### Crystals of space group R-3m screened by density

Among 10 crystals of space group R-3m, a crystal with a density of 11.259 g/cm³, within 0.300 g/cm³, was sought. Candidates were calculated one after another with EAM in LAMMPS.

The mean atomic mass was already known for every candidate, as listed below.

<table>
<tr><th>candidate</th><th>mean atomic mass (u)</th></tr>
<tr><td>W3Mo2</td><td>148.7</td></tr>
<tr><td>Co5Ag2</td><td>72.9</td></tr>
<tr><td>Ni4PdPt</td><td>89.4</td></tr>
<tr><td>Ag4Pt</td><td>125.3</td></tr>
<tr><td>Zr2FePt3</td><td>137.3</td></tr>
<tr><td>Fe5Cu3</td><td>58.7</td></tr>
<tr><td>PdPt</td><td>150.8</td></tr>
<tr><td>CuPd</td><td>85.0</td></tr>
<tr><td>CoCu2Ag</td><td>73.5</td></tr>
<tr><td>FeCo</td><td>57.4</td></tr>
</table>

In earlier results for crystals of space group R-3m, those with a higher mean atomic mass had mostly shown a higher density. The candidates were selected on this basis.

The search started with CuPd, for which the result was 10.422 g/cm³. The value lay below the target. Ni4PdPt, with a higher mean atomic mass of 89.4 u, was calculated next and gave 11.195 g/cm³. This was the crystal that had been looked for, and the search ended.